## Candidates from crystals of space group Pmmm for a required maximum zone-centre phonon frequency without LO shift

Aim: among 11 crystals of space group Pmmm, find one with a maximum zone-centre phonon frequency without LO shift of 644 cm⁻¹ (tolerance 20 cm⁻¹). Each candidate is calculated in turn with PET-OMat-S, using UPET.

Previously calculated mean nearest-neighbour distance per candidate:

| candidate | mean nearest-neighbour distance (Å) |
|---|---|
| Mn2AlGa | 2.6258 |
| TiTaNb2O8 | 2.0160 |
| FePd3 | 2.7035 |
| Al3Co4Ge | 2.4546 |
| FeNiPdPt | 2.6539 |
| Y3Sc4GaN8 | 2.2836 |
| TaCoIrRu | 2.6942 |
| HfNbSi2 | 2.6606 |
| ErHfC4 | 1.8986 |
| Hf2RuSiN4 | 2.0667 |
| ZrNbSi2 | 2.6729 |

Earlier results for crystals of space group Pmmm show that those with a larger mean nearest-neighbour distance mostly have a lower maximum zone-centre phonon frequency without LO shift. Used this to choose the next candidate.

For Al3Co4Ge, taken first, the calculated maximum zone-centre phonon frequency without LO shift is 369 cm⁻¹.

That is below the target. Moved to a smaller mean nearest-neighbour distance with Hf2RuSiN4, at 2.0667 Å. Result: 648 cm⁻¹.

Match found: this is the crystal that was looked for. Search closed.